A step-by-step screen of crystals of three elements for a wanted effective hole mass

Suppose we need a crystal with an effective hole mass of 0.98 mₑ, within 0.06 mₑ, and we have 11 crystals of three elements to choose from. The effective hole mass is calculated with PBEsol in Quantum ESPRESSO, one candidate at a time.

For each candidate we also know the minimum direct gap from previous calculations. These values are collected in the following table.

```json
[
  {"candidate": "Ga3P2N", "structure": "Cmc2_1", "minimum direct gap (eV)": 1.66},
  {"candidate": "Al2GaN3", "structure": "Cm", "minimum direct gap (eV)": 3.27},
  {"candidate": "Si6GeC7", "structure": "R3m", "minimum direct gap (eV)": 2.77},
  {"candidate": "Zn4Te3S", "structure": "P-43m", "minimum direct gap (eV)": 1.02},
  {"candidate": "Sc5In3N8", "structure": "P3m1", "minimum direct gap (eV)": 0.92},
  {"candidate": "Al5As3P2", "structure": "Imm2", "minimum direct gap (eV)": 1.32},
  {"candidate": "ZnBeS2", "structure": "P-4m2", "minimum direct gap (eV)": 3.06},
  {"candidate": "ZrCoBi", "structure": "half-Heusler", "minimum direct gap (eV)": 1.73},
  {"candidate": "Rb2Pt3S4", "structure": "Fmmm", "minimum direct gap (eV)": 1.45},
  {"candidate": "HfTiO4", "structure": "P-42_1m", "minimum direct gap (eV)": 2.49},
  {"candidate": "YTaO4", "structure": "P2_1", "minimum direct gap (eV)": 3.32}
]
```

Earlier results for crystals of three elements show that those with a larger minimum direct gap mostly have a larger effective hole mass as well, and we can use this to guide our choice. For HfTiO4, the first candidate, the result is 2.34 mₑ. This is too high, so we next try a crystal with a smaller minimum direct gap: Sc5In3N8, whose minimum direct gap is 0.92 eV. It gives 0.26 mₑ. From a linear estimate based on the last two results, the target lies at a minimum direct gap of about 1.46 eV. Among those left, Rb2Pt3S4 is nearest (1.45 eV) and gives 0.98 mₑ. With this result we have found the crystal we were after, and no further calculations are needed. In total, the search for 0.98 mₑ took three runs.